Finding the strain along [110] under uniaxial stress that gives InN (zinc blende) the wanted mean nearest-neighbour distance

We look for the strain along [110] under uniaxial stress that gives InN (zinc blende) a mean nearest-neighbour distance of 2.1884 Å, within 0.0004 Å. Each run is a PET-OMat-S calculation in UPET. The available settings are -1.5, 0, +1.5 and +3 %. No other values can be used.

The first run is at 0 %. It gives 2.1870 Å.

The current value is too low. Because stretching a crystal usually moves its atoms apart, the next setting is +1.5 %. This run gives 2.1887 Å.

The run at +1.5 % gives 2.1887 Å. This is within the tolerance, so the search ends after two runs.

Between the runs, interpolation gives exactly 2.1884 Å at about +1.24 %.